Finding the share of Cd replaced by Mg that gives CdTe (wurtzite) the Debye temperature I want

Which share of Cd replaced by Mg brings the Debye temperature of CdTe (wurtzite) to 157.29 K, within 1.00 K, can be answered with PET-OMAD-S calculations in UPET, and that is what was done here. Runs are only possible at 0, 25, 50, 75 and 100 %, so the answer has to come from one of those settings.

The first run, at 50 %, gives 162.93 K. That is too high, and since a single run does not show which way to go, a second run was made at 75 %, giving 171.00 K. Following a linear estimate based on the last two runs, the target lies near 33 %. The nearest available choice, 25 %, gives 157.48 K. That falls within the tolerance, so no further runs are needed.